# Search over share of Ge replaced by C for the mean nearest-neighbour distance of Si4Ge3Sn (Pm)

Si4Ge3Sn (Pm), mean nearest-neighbour distance. Want 2.002 Å, within 0.030 Å. Will scan share of Ge replaced by C. PBEsol calculations in SIESTA. Settings are limited to 0, 33.3, 66.7 and 100 %. Other values cannot be run.

At 0 % the value is 2.418 Å.

The first run used the setting at one end of the range. Its value was too high. Only settings on one side are left, so 66.7 % is next. It gives 1.984 Å.

That is within the tolerance. We stop here.